### Searching among films that contain sulfur for a given ionisation energy

The question was which of 11 films that contain sulfur would reach an ionisation energy of 5.74 eV, to within 0.07 eV. To answer it, the ionisation energy was calculated for one candidate after another with HSE06, using VASP 6.6.1. The crystal structures used here had been relaxed beforehand with r2SCAN. For each candidate, the band gap was known from earlier calculations. The values were as follows.

```
candidate          crystal structure    film  band gap (eV)
MnZnS2(11-20)                   P3m1   3.8 Å            3.1
Sn2Pb3Se4S(11-20)                R3m   6.4 Å            0.9
MgPb3S4(10-10)                  R-3m   5.8 Å            0.9
ZnHgS2(10-10)                 P6_3mc   3.4 Å            2.4
CdHgSeS(11-20)                  P3m1   8.5 Å            2.1
Pb4Te2SeS(010)                  C2/m   6.6 Å            0.4
RuS2(001)                       Pa-3  11.2 Å            1.9
CdHg4S5(100)                    Imm2   6.2 Å            1.9
Be4CdSe2S3(11-20)                R3m   3.6 Å            4.2
TlS(100)                      I4/mcm  11.5 Å            1.8
Pb3Se2S(001)                    Immm  19.2 Å            0.8
```

The choice was guided by earlier results for films that contain sulfur, in which a larger band gap was mostly found together with a higher ionisation energy.

1. The first candidate was Pb4Te2SeS(010), with a calculated ionisation energy of 4.63 eV.
2. The value was too low. The next candidate therefore had a larger band gap: RuS2(001), with 1.9 eV, which gave 5.74 eV.

This identified the crystal that had been sought, so no more candidates were checked.